This section searches 9 crystals that contain phosphorus for a mean nearest-neighbour distance of 2.46 Å ± 0.03 Å. Calculations use PBEsol in Quantum ESPRESSO, one candidate at a time. Known values of mean atomic mass for all candidates:

```
candidate          mean atomic mass (u)
Ca2ZnP2 (I4/mmm)                     41
NaPF6 (R-3)                          21
GaP (zinc blende)                    50
LiP2HO6 (R32)                        17
Al3GaP4 (Cm)                         34
AlGaAsP (Pmc2_1)                     51
Al2BP3 (C222_1)                      26
Al2Ga4P3N3 (P3m1)                    39
Ga4Sb2AsP (Pm)                       79
```

In earlier results for crystals that contain phosphorus, mean atomic mass and mean nearest-neighbour distance mostly rise together: a higher mean atomic mass means a larger mean nearest-neighbour distance. This informs which candidate is tried.

The search starts with Al2BP3, which gives 2.12 Å.

This is too low, so a crystal with a higher mean atomic mass is next: GaP, with 50 u. It gives 2.35 Å.

Since the value is below the target, AlGaAsP is chosen for its higher mean atomic mass (51 u). Result: 2.38 Å.

The value is too low. Ga4Sb2AsP, whose mean atomic mass is higher at 79 u, is calculated next and gives 2.45 Å.

The crystal sought has been found, after four runs.